This search covers 10 crystals of space group I4/mcm. The target is a formation energy of -2.21 eV/atom, within 0.08 eV/atom. MACE-MPA-0 calculations in MACE are run for one candidate at a time. Earlier calculations provide one volume per atom per candidate. The table lists these values.

| candidate | volume per atom (Å³) |
|---|---|
| CaOsO3 | 12.0 |
| GaSe | 24.3 |
| AlBiO3 | 11.1 |
| SrHfO3 | 13.9 |
| SnS2 | 22.9 |
| VSb2 | 20.3 |
| CaOsS3 | 19.0 |
| CuRu2 | 13.3 |
| SrCu2B2O6 | 13.0 |
| Hf2Si | 18.7 |

Earlier results indicate a rule for crystals of space group I4/mcm. Those with a larger volume per atom mostly show a higher formation energy. The search relies on this rule.

The calculation for GaSe comes first. It yields -0.45 eV/atom. The value is above the target. The next candidate needs a smaller volume per atom. Hf2Si has 18.7 Å³ and gives -0.74 eV/atom. The result exceeds the target. So we choose SrCu2B2O6, whose volume per atom is smaller at 13.0 Å³. Its result is -2.05 eV/atom. From a linear estimate through the last two points, the target lies at a volume per atom of about 12.3 Å³. CaOsO3, at 12.0 Å³, comes closest and returns -1.84 eV/atom. Contrary to expectation, CaOsO3 moved the result away from the target. The volume per atom is only a rough guide. To bring the value down, a crystal with a smaller volume per atom is needed. AlBiO3, with a volume per atom of 11.1 Å³, gives -2.20 eV/atom. This crystal fulfils the target of -2.21 eV/atom. The search is complete.